For PbSe (rock salt), we ask which thickness of a film with (110) faces gives a minimum direct gap of 1.7 eV, with a tolerance of 0.1 eV, and answer it with PBE runs in FLEUR MaX-R8.1. Runs can be performed at 4.4, 8.8, 13.2 and 17.6 Å, but not at any intermediate setting.

We start at 17.6 Å, which gives 0.8 eV.
Our first choice was an extreme setting, and its result was too low. All remaining candidates therefore lie on one side, and 8.8 Å comes next, with a result of 1.2 eV.
We moved in the right direction but fell short, and try 4.4 Å next. It gives 1.7 eV.
This is within the tolerance, so the search ends here after three runs.